AlCu (WC type): the strain along [1-100] under uniaxial stress that gives a density of 5.622 g/cm³ within 0.005 g/cm³ is sought. Each run uses r2SCAN in VASP. The available settings are -2, -1, 0, +1 and +2 %, and no others can be run.

The first calculation, at 0 %, returns 5.673 g/cm³. Current result: too high. Because stretching a crystal usually lowers its density, +1 % is the setting to try next. The run gives 5.650 g/cm³. The last two runs put the target at about +2.2 % on a straight line. The closest setting, +2 %, gives 5.625 g/cm³. That meets the target of 5.622 g/cm³ within tolerance. Search closed after three runs.